## The volume per atom across crystals of space group Cm: a search for one value

The task: find, among 13 crystals of space group Cm, a crystal whose volume per atom is 10.62 Å³, within 0.90 Å³. Each candidate gets its own PBE calculation in VASP 6.6.1. The mean atomic mass is known for all candidates. The table collects it.

```
candidate     mean atomic mass (u)
ZrHfTa2Nb2N6                 75.12
Ag2P2Te3S3                   75.67
Al2In4As3N3                  65.00
Sc2AlIn2BN6                  36.78
Ga2InN3                      49.38
Ga2In3Sb4As                 104.59
Cd5Pb3Te8                   137.78
Y5GaN6                       49.86
CuRh                         83.23
AlGa3O6                      33.21
AlGa5N6                      38.30
Ca2Mg4Bi3Sb                  92.61
AlGaSbAs                     73.35
```

For crystals of space group Cm, earlier results link a higher mean atomic mass to a larger volume per atom in most cases. We let this steer the search.

The first candidate is Al2In4As3N3. It gives 20.05 Å³.

The value is too high. Next comes Sc2AlIn2BN6, whose mean atomic mass of 36.78 u is lower, and it gives 12.40 Å³.

That is too high, so we turn to a crystal with a lower mean atomic mass: AlGa3O6, with 33.21 u. It gives 10.60 Å³.

This crystal meets the requirement, and we end the search.